The question here is which thickness of a film with (001) faces gives Fe (bcc) a net spin moment per atom of 2.36 μB, to within 0.02 μB. Calculations with LDA, run in SIESTA, are used to answer it. All calculations start from structures that were relaxed earlier with PBE. Calculations are available only at the following settings: 5.7, 9.9, 14.2 and 18.4 Å.

The first run, at 5.7 Å, gives 2.71 μB. The value obtained at the extreme setting used first is too high. This leaves only the settings on one side to be examined, beginning with 14.2 Å, for which the calculation gives 2.41 μB. The last step was not yet far enough. The next setting, 18.4 Å, lies beyond it and gives 2.36 μB. The target is reached at 18.4 Å, where the calculation gives 2.36 μB. In all, three runs were made.